Find the biaxial strain in the (100) plane for which the mean nearest-neighbour distance of ZrPtS4 (P2/m) equals 2.449 Å, within 0.001 Å. The calculations use r2SCAN+D3(BJ) and run in VASP 6.6.1. Calculations are available only at -0.75, 0, +0.75 and +1.5 %.

First, a run at +1.5 %. This gives 2.453 Å. We have a value that is too high. It is known that stretching a crystal usually moves its atoms apart. This points to 0 % as the next setting. That run gives 2.446 Å.

The last two runs define a straight line. On it, the target lies at roughly +0.64 %. The closest setting we can use is +0.75 %, which gives 2.449 Å. The result lies within the tolerance. We are done after three runs.

All runs so far are collected in the following table, in order.

| strain (%) | mean nearest-neighbour distance (Å) |
|---|---|
| 1.5 | 2.453 |
| 0 | 2.446 |
| 0.75 | 2.449 |